## Tuning the minimum direct gap of PtSnS4 (P-3m1) through the biaxial strain in the (0001) plane

This search seeks the biaxial strain in the (0001) plane for which the minimum direct gap of PtSnS4 (P-3m1) equals 1.097 eV within 0.010 eV. All runs are PBE+D3(BJ) calculations in VASP 6.6.1. Only the settings 0, +0.75, +1.5 and +2.25 % are available for calculation.

The search starts at 0 %, which gives 1.334 eV.

At the starting setting, which lies at one end of the range, the value came out too high. All remaining candidates lie on one side of this setting. Of these, +1.5 % was run next. Its result is 1.175 eV.

Drawing a straight line through the last two runs gives about +2.24 %. At +2.25 %, the nearest available setting, the result is 1.103 eV.

The deviation from 1.097 eV is within the tolerance. In total, the search took three runs.

All runs described above are collected in the following table in chronological order.

```
strain (%),minimum direct gap (eV)
0,1.334
1.5,1.175
2.25,1.103
```